Task: find the pressure at which Si3GeSnC3 (P3m1) has a lattice parameter a of 3.30 Å (tolerance 0.01 Å). Calculations are run with GFN1-xTB in tblite. Runs are possible only at the following settings: 0, 3, 6, 9 and 12 GPa.

The first run is made at 3 GPa. Result: 3.34 Å. The value so far is too high. Since pressure usually shortens the lattice parameters, the next setting was taken on the side this indicates: 6 GPa, which gave 3.32 Å. By a straight line through the two latest results, the target lies at about 9.0 GPa. The run at 9 GPa, nearest to it, gives 3.30 Å. This is within the tolerance, and the search ends.

A record of all runs, in chronological order, is given below.

| pressure (GPa) | a (Å) |
|---|---|
| 3 | 3.34 |
| 6 | 3.32 |
| 9 | 3.30 |